Crystals of space group I4/m: selection by minimum direct gap

Goal: a minimum direct gap of 3.59 eV, within 0.10 eV, among 13 crystals of space group I4/m. Method PBE, program unnamed, one crystal per run. From earlier calculations, volume per atom is already available for each candidate:

```
candidate	volume per atom (Å³)
Mg4CdO5	10.53
Ca2TaSbO6	13.97
HfPbO3	17.79
Tl2Te5	37.72
Sr2MgWO6	12.71
Zr4HfO10	11.13
MgCd2WO6	11.93
Mg4ZnO5	9.73
Ca2ZrSnO6	13.20
Ca2ZrHfO6	13.34
Sr2ZrHfO6	14.08
Ba2CaMoO6	15.06
In2Te5	36.93
```

The choice of candidates relies on earlier results for crystals of space group I4/m, in which a larger volume per atom has mostly come with a smaller minimum direct gap. The first candidate, Tl2Te5, gives 0.26 eV. This is too low, so the next candidate has a smaller volume per atom: MgCd2WO6, with 11.93 Å³. It gives 1.76 eV. To bring the result up, Mg4ZnO5 is calculated next, with a smaller volume per atom of 9.73 Å³. It gives 3.65 eV. This crystal fits. No further candidates checked.